Finding the biaxial strain in the (001) plane that gives ZrO2 (P4_2/nmc) the volume per atom we want

So, for ZrO2 (P4_2/nmc): which biaxial strain in the (001) plane brings its volume per atom to 11.070 Å³, to within 0.040 Å³? We'll work it out with PBE, using SIESTA 5.4.2. Keep in mind that the choices are -3.6, -2.4, -1.2 and 0 %. We can't do a run at any other setting.

We start at 0 % and get 11.600 Å³.

So far the result is too high. The physics helps here: stretching a crystal usually gives it more volume. Following that, we pick -2.4 %, which comes out at 11.183 Å³.

The linear estimate from the last two runs puts the target at about -3.1 %. At -3.6 %, the nearest option, we get 10.995 Å³.

No available setting hits the target. The results for -3.6 % and -2.4 %, which are next to each other, lie on either side of 11.070 Å³, but both fall outside the tolerance. The closest is -3.6 %, with 10.995 Å³. Linear interpolation between them gives about -3.1 %.